At which biaxial strain in the (0001) plane does NiSe2 (CdI2 type) reach a volume per atom of 18.12 Å³, within 0.03 Å³? Runs with r2SCAN+D3(BJ) in the unnamed plane-wave code answer this. The available settings are -2.4, -1.2, 0, +1.2 and +2.4 %, and no others can be run.

The starting run, at 0 %, yields 17.96 Å³. Current result: too low. Because stretching a crystal usually gives it more volume, +2.4 % is the setting to try next. The run gives 18.29 Å³. Straight-line estimate: +1.2 %. Next run at +1.2 %, the nearest available, returns 18.13 Å³. The target is met within tolerance after three runs. No further runs.